The task is to find, among 14 crystals that contain indium, a crystal whose minimum direct gap lies within 0.100 eV of 2.587 eV. Candidates are calculated one after the other with mBJ in VASP. The calculations start from structures that had been relaxed beforehand with r2SCAN.

The table below gives the known mean atomic mass of each candidate.

| candidate | mean atomic mass (u) |
|---|---|
| YTaNbInO8 (P2) | 50.5 |
| GaIn3N4 (Pm) | 58.8 |
| InAsO4 (Cmmm) | 42.3 |
| GaIn5As3P3 (Cm) | 80.1 |
| GaInTe2 (I222) | 109.9 |
| YSc2InN4 (P4/mmm) | 43.7 |
| In2O3 (R-3c) | 55.5 |
| Li2AlInTe4 (I-4) | 83.3 |
| LuScIn2N4 (P2/m) | 63.2 |
| YInCd2O5 (P6_3/mmc) | 56.5 |
| InAg7O4 (R-3m) | 77.8 |
| Sc2Al3InN6 (Amm2) | 30.8 |
| Sc2AlInO6 (R3) | 32.8 |
| Al3Ga3In2N8 (Pm) | 39.5 |

Since earlier results for crystals that contain indium show that those with a higher mean atomic mass mostly have a smaller minimum direct gap, the mean atomic mass of each candidate offered a guide to where its minimum direct gap would lie.

Starting with Sc2AlInO6, the calculation gives 5.773 eV.

This is above the target, and Li2AlInTe4 is chosen next for its higher mean atomic mass of 83.3 u. It yields 2.540 eV.

The search ends here, as this crystal is the one that was looked for.